Effective electron mass across crystals of space group Ima2: a search for a target value

Among 8 crystals of space group Ima2, we look for an effective electron mass of 0.563 mₑ within 0.010 mₑ, computing each candidate with PBE in VASP. Earlier calculations give the band gap for every candidate, as the following table shows.

```
candidate   band gap (eV)
BaSrI2O               3.2
K2Zn3P2Cl2            2.2
YAlN2                 1.5
Ca2In2O5              1.0
Ca2Sc2O5              3.6
K2Zn3P2I2             2.3
K2Zn3P2Br2            2.2
HfGeO4                3.9
```

For crystals of space group Ima2, earlier results link a larger band gap with a larger effective electron mass in most cases. The next choice relies on this.

For K2Zn3P2I2, the first candidate, we obtain an effective electron mass of 0.254 mₑ.

To raise the result, we pick HfGeO4, whose band gap is larger at 3.9 eV. The calculation gives 0.783 mₑ.

The last two results define a line that meets the target at a band gap of roughly 3.2 eV. We choose BaSrI2O, with 3.2 eV, and get 0.557 mₑ.

The value meets the target of 0.563 mₑ within the tolerance, so this crystal is the one we want.